At which share of Si replaced by Pb does the lattice parameter a of LaZn3Si2 (P6/mmm) reach 5.683 Å, within 0.020 Å? Calculations with r2SCAN in VASP 6.6.1 answer this. Calculations can be run only at the settings 0, 25, 50, 75 and 100 %, so the answer has to be taken from among these values.

The search starts at 75 %, with a result of 5.903 Å. With the result too high and only one point so far, a second run at 25 % is needed. It yields 5.691 Å. This is within the tolerance of the target, so the search ends after two runs.